Which of these 15 crystals that contain barium comes to a volume per atom of 33.27 Å³ within 0.70 Å³? Candidates are taken one at a time, with SevenNet-l3i5 calculations in SevenNet.

Known values of mean atomic mass for all candidates:

| candidate | structure | mean atomic mass (u) |
|---|---|---|
| BaRuBi2 | I4/mmm | 164.1 |
| BaSrHfSnO6 | P4/n | 61.8 |
| BaTiAl2O6 | R32 | 33.5 |
| BaCNClO | P2_1/m | 43.0 |
| BaCdSb2 | I4/mmm | 123.3 |
| BaSrPrSbO6 | F-43m | 58.4 |
| Ba2PbO4 | I4/mmm | 78.0 |
| BaMgSeO | Pm | 64.2 |
| BaAl2 | cubic Laves | 63.8 |
| BaCaHf2O6 | Pmm2 | 63.0 |
| Ba4Nb2O9 | P-3m1 | 58.6 |
| BaCu2O2 | I4_1/amd | 59.3 |
| Ba8S7O | P-3m1 | 83.7 |
| Ba2VBiN4 | P4mm | 73.8 |
| BaSn2PbS6 | P4/mmm | 77.4 |

Among crystals that contain barium, a higher mean atomic mass has mostly gone with a larger volume per atom in earlier results. The search uses this as a guide.

The calculation for BaAl2, the first candidate, gives 26.19 Å³.

That is too low, so a crystal with a higher mean atomic mass is next: Ba8S7O, whose mean atomic mass is 83.7 u. It gives 31.85 Å³.

As the result is below the target, the next candidate should have a higher mean atomic mass. BaCdSb2, at 123.3 u, comes out at 33.13 Å³.

This is the crystal we were looking for, so the search stops here.